Which biaxial strain in the (001) plane gives Si2GeN4 (P2_1/m) a density of 3.943 g/cm³ within 0.008 g/cm³? Calculations with PET-MAD-S 1.6 in UPET answer this. The accessible settings are limited to -1.6, -0.8, 0, +0.8 and +1.6 %.

The search begins at 0 %, with a result of 3.988 g/cm³. Because stretching a crystal usually lowers its density, a value that is too high points to +0.8 % as the next setting. That run gives 3.948 g/cm³. With the result this close to 3.943 g/cm³, within the tolerance, no further runs are needed. The search took two runs.